The strain along [100] under uniaxial stress that gives BaSrSb4O12 (P2/m) a chosen band gap

At which strain along [100] under uniaxial stress does the band gap of BaSrSb4O12 (P2/m) reach 2.84 eV? A deviation of 0.01 eV is allowed. The runs use PBEsol in VASP. The settings at which a calculation may be performed are restricted to 0, +0.75, +1.5 and +2.25 %.

The first result is 2.92 eV. It comes from the run at 0 %. The first value was too high. It came from a setting at the end of the range. Every other setting lies on the same side. We try +1.5 % and get 2.84 eV. This result is within the tolerance. In total the search used two runs.